Setting biaxial strain in the (010) plane so that Ga2In2As3P (Fmm2) has the wanted mean nearest-neighbour distance

Target: a mean nearest-neighbour distance of 2.426 Å for Ga2In2As3P (Fmm2), with a tolerance of 0.002 Å. The setting to vary is the biaxial strain in the (010) plane, and the calculations use PBEsol in VASP 6.6.1. Only the settings -3, -2, -1 and 0 % are available, so the search is limited to these values.

The first run, at 0 %, gives 2.459 Å. Our value is too high, and stretching a crystal usually moves its atoms apart. The search therefore moves to -1 %, where we get 2.448 Å. From the last two runs, a linear estimate points to -3.0 %. Rounding to the nearest available setting, we run at -3 % and obtain 2.427 Å. This is within the tolerance, so the search ends here.